Which of 11 cadmium-doped crystals that contain nitrogen has a change in volume per atom of 0.963 %, within 0.200 %? To find out, the change in volume per atom is calculated with SevenNet-0 in SevenNet for one candidate at a time.

The following table gives the distance to the site's neighbours for each candidate. All values come from earlier calculations.

| candidate | crystal structure | defect | mean distance to neighbours (Å) |
|---|---|---|---|
| AlGaInN3 | P3m1 | Cd-doped, cell of 24 atoms | 2.222 |
| YAl2GaN4 | P-42m | Cd-doped, cell of 32 atoms | 2.300 |
| AlGaIn2N4 | P3m1 | Cd-doped, cell of 32 atoms | 2.253 |
| Si3N4 | P31c | Cd-doped, cell of 28 atoms | 2.132 |
| AlGaAsN | P3m1 | Cd-doped, −1% biaxial strain in the (0001) plane, cell of 36 atoms | 2.317 |
| ScAlIn2N4 | P2/m | Cd-doped, −1% biaxial strain in the (001) plane, cell of 32 atoms | 2.350 |
| YInN2 | Imm2 | Cd-doped, cell of 32 atoms | 2.483 |
| Sc2GaInN4 | I4/mmm | Cd-doped, cell of 32 atoms | 2.377 |
| Sc3AlN4 | R-3m | Cd-doped, cell of 32 atoms | 2.296 |
| Zr2InN | P6_3/mmc | Cd-doped, cell of 32 atoms | 3.236 |
| Cu3Ag3N2 | P-4m2 | Cd-doped, cell of 32 atoms | 2.272 |

Among cadmium-doped crystals that contain nitrogen, a larger distance to the site's neighbours mostly goes with a smaller change in volume per atom, as earlier results show. This tells us which candidates to try first.

1. Starting with Cd-doped Cu3Ag3N2, we obtain a change in volume per atom of 0.225 %.
2. To raise the value, the next candidate is Cd-doped Si3N4, with a smaller distance to the site's neighbours, namely 2.132 Å. Its result is 5.225 %.
3. If the value changed linearly with the distance to the site's neighbours, the target would lie at about 2.251 Å. Of the candidates still open, Cd-doped AlGaIn2N4 (2.253 Å) is the closest, and it gives 3.291 %.

The outcome of this search is negative. Judging from the values already obtained and from the rule that guided the choice of candidates, the crystal sought would have a distance to the site's neighbours somewhere between 2.253 Å and 2.272 Å. Among the candidates not yet tried, there is none in this range. The closest value we obtained was 0.225 %, for Cd-doped Cu3Ag3N2.